Which of 11 crystals of space group R3m has an effective electron mass of 0.397 mₑ, within 0.010 mₑ? Candidates are calculated one at a time, using SCAN in VASP. These calculations start from structures relaxed with r2SCAN.

Earlier calculations supply the minimum direct gap for each candidate. The table below gives them.

| candidate | minimum direct gap (eV) |
|---|---|
| K4BeAsP | 1.4 |
| ScH3C3O6 | 4.1 |
| Al4CdAs4Te | 1.1 |
| Al4Sb3As | 0.7 |
| GaIn4AsP4 | 0.4 |
| CdPbTeS | 1.1 |
| Zn3GaInO6 | 0.8 |
| Zn3AlInO6 | 1.0 |
| Al4CdAs4S | 2.0 |
| K4ZnAsP | 1.2 |
| Al5B2As7 | 0.7 |

Earlier results for crystals of space group R3m show a trend. Those with a larger minimum direct gap mostly have a larger effective electron mass. This guides the choice.

1. The opening candidate, CdPbTeS, yields 0.188 mₑ.
2. The value lies below the target. A candidate with a larger minimum direct gap is needed. Al4CdAs4S, at 2.0 eV, gives 0.341 mₑ.
3. The result falls short of the target. So the search moves to a larger minimum direct gap, picking ScH3C3O6 (4.1 eV). The result is 1.186 mₑ.

The search is complete, with three runs made in total. It did not find the wanted crystal. Its minimum direct gap should be between 2.0 eV and 4.1 eV, judging by the results and the search rule. The untried candidates all lie outside that range. Al4CdAs4S's result of 0.341 mₑ was the closest.